The question is which of 9 crystals of three elements has a maximum atomic orbital moment of 0.052 μB, within 0.003 μB. The maximum atomic orbital moment was calculated for one candidate at a time, with r2SCAN+SOC in VASP 6.6.1. The geometries used here come from an earlier relaxation with PBEsol. The maximum atomic spin moment of each candidate is known from earlier calculations and is listed below.

| candidate | structure | max. spin moment of an atom (μB) |
|---|---|---|
| Mn2FeNi | P2/m | 2.790 |
| GdNbO4 | I4_1/a | 6.698 |
| VSnO2 | R-3m | 1.798 |
| GdLuO3 | P-3m1 | 6.726 |
| LaMnGe | P4/nmm | 3.486 |
| Pr2SeO2 | P-3m1 | 1.840 |
| CuSiO3 | R3c | 0.634 |
| GaCo4Ni3 | P4/mmm | 1.843 |
| GaFe3Co4 | P4/mmm | 3.008 |

The choice of the next candidate is guided by earlier results for crystals of three elements, in which a larger maximum atomic spin moment mostly coincided with a smaller maximum atomic orbital moment.

The first candidate is GdNbO4, with a calculated maximum atomic orbital moment of 0.007 μB. That is too low, so the next candidate should have a smaller maximum atomic spin moment: LaMnGe, at 3.486 μB. It gave 0.003 μB. The result for LaMnGe moved away from the target, against the rule of thumb, so the maximum atomic spin moment is evidently not all that counts. Since the result is below the target, I chose a crystal with a smaller maximum atomic spin moment, namely Mn2FeNi (2.790 μB), which gave 0.055 μB. This is the crystal in question, and the search ends after three runs.